## Zr3Hf3N4 (Cm): volume per atom against share of Hf replaced by Ti

The target is a volume per atom of 13.2 Å³ for Zr3Hf3N4 (Cm), within 0.1 Å³. The setting to vary is the share of Hf replaced by Ti. Each run uses PW91 in SIESTA. The available settings are 0, 33.3, 66.7 and 100 %, and no others.

At 66.7 %, the first run gives 13.6 Å³. This is too high. One run does not show which way to go. So a second run is made at 33.3 %. It gives 14.0 Å³.

That step went the wrong way. A run at 100 %, on the other side, gives 13.2 Å³. The value lies within the tolerance, so we stop.